We calculate the mean nearest-neighbour distance of SiGe (zinc blende) with PBEsol in GPAW at several values of the biaxial strain in the (001) plane, and stop when it reaches 2.3955 Å within 0.0010 Å. At present the workflow accepts just the settings -2.25, -1.5, -0.75 and 0 %.

Our first run uses −0.75 % and returns 2.3990 Å. The result so far is too high. Since stretching a crystal usually moves its atoms apart, the search moves to −2.25 %, which gives 2.3845 Å.

We now know the target lies between −2.25 % and −0.75 %. A run at −1.5 %, in between, gives 2.3917 Å. No setting meets the tolerance. The neighbouring settings −1.5 % and −0.75 % bracket 2.3955 Å, and −0.75 % comes closest with 2.3990 Å. Interpolating linearly between them puts the target at about −1.11 %.